Which of 13 crystals of space group Pmm2 has a formation energy of -0.2897 eV/atom, within 0.0700 eV/atom? The formation energy is calculated for one candidate at a time, with optB88-vdW in CP2K 2026.2.

For each candidate, the mean nearest-neighbour distance was calculated earlier. These values appear below.

```
candidate   mean nearest-neighbour distance (Å)
TiWMo2Se8                                 2.559
NbW3Se8                                   2.570
SiSn2Pb                                   2.766
AlGaSbAs                                  2.566
W3MoSi7Ge                                 2.610
TaNbMo2Se8                                2.593
Ti2BrN2Cl                                 2.185
ReMo3Se8                                  2.548
ZrHfMo2Si4                                2.609
ReMo3Te8                                  2.748
ReMo3S8                                   2.411
TaW2MoSe8                                 2.575
Zr2BrN2Cl                                 2.330
```

Among crystals of space group Pmm2, a larger mean nearest-neighbour distance mostly goes with a higher formation energy, according to earlier results. The search made use of this.

The search begins with TaW2MoSe8, which gives -0.6341 eV/atom. This lies below the target. A larger mean nearest-neighbour distance is needed. W3MoSi7Ge has 2.610 Å and gives -0.0898 eV/atom. From the last two results, a linear estimate gives a mean nearest-neighbour distance of about 2.597 Å. The next candidate is TaNbMo2Se8, with 2.593 Å. It gives -0.7397 eV/atom. The value is too low. The search moves to a larger mean nearest-neighbour distance. ZrHfMo2Si4, with 2.609 Å, gives -0.2396 eV/atom. With -0.2396 eV/atom, ZrHfMo2Si4 meets the target. The search ends here.